The question considered here is which of 10 crystals that contain silicon reaches an onset of strong absorption of 3.1 eV to within 0.1 eV. Calculations in VASP 6.6.1 with r2SCAN address it, candidate by candidate. For each candidate, the minimum direct gap has been determined in previous calculations, as summarised in the table below.

```
candidate             minimum direct gap (eV)
MgSiP2 (I-42d)                           1.62
MgCuAgSiSe4 (I-4)                        1.14
MgSiAs2 (I-42d)                          1.52
ZnBeSi2As4 (I-42m)                       0.97
Mg2Si (antifluorite)                     2.49
CuSiAsS (R3m)                            0.63
Si2PN3 (P2_1)                            2.75
MoSi2 (P6_222)                           0.69
CdCu2SiTe4 (Ama2)                        0.54
Si3Sn3N8 (Pm)                            1.96
```

Among crystals that contain silicon, a larger minimum direct gap has generally been found to accompany a higher onset of strong absorption in earlier results. The selection of candidates is guided accordingly. Starting with MgCuAgSiSe4, the calculated onset of strong absorption is 2.4 eV. To raise the result, a candidate with a larger minimum direct gap is selected, namely Si3Sn3N8 (1.96 eV). It yields 3.6 eV. Drawing a straight line through the two most recent results, the target corresponds to a minimum direct gap of roughly 1.62 eV. Among the candidates left, MgSiP2, with 1.62 eV, lies closest, and its calculation gives 3.1 eV. The deviation from the target lies within the tolerance. This crystal is accordingly the one sought, found after three runs.